This part of the data set records a search for the pressure that brings the band gap of MoS2 (P6_3/mmc) to 0.65 eV, to within 0.02 eV, using calculations with PBE+D3(BJ) in VASP 6.6.1. Runs can be carried out at 0, 2, 4 and 8 GPa and at no other settings.

The initial run is made at 0 GPa and gives 0.78 eV. The search began at one end of the settings, where the result turned out too high. Only one direction was left open after that, and the following run, at 2 GPa, gave 0.64 eV. The result falls within the tolerance around the target 0.65 eV, which ended the search after two runs. If the runs are interpolated, exactly 0.65 eV is expected at about 1.86 GPa.